The thickness of a hydrogen-capped film with (0001) faces at which Ge (P6_3/mmc) attains a chosen band gap

The aim here is to find the thickness of a hydrogen-capped film with (0001) faces at which Ge (P6_3/mmc) has a band gap of 0.36 eV to within 0.03 eV. We address this with rSCAN in VASP 6.6.1. Runs are available at 6.6, 9.9, 13.2 and 16.5 Å and at no other settings.

Our first calculation was done at 16.5 Å. It yields 0.28 eV. Because the first run was already at a limit of the range and came out too low, the remaining choices all fall on one side. 9.9 Å was next in line and produced 0.50 eV.

The results at 9.9 Å and 16.5 Å lie on either side of the target, so 13.2 Å, which lies between them, is the next setting to try. It gives 0.36 eV. That result lies within the tolerance, and no further runs were needed. The search took three runs in total.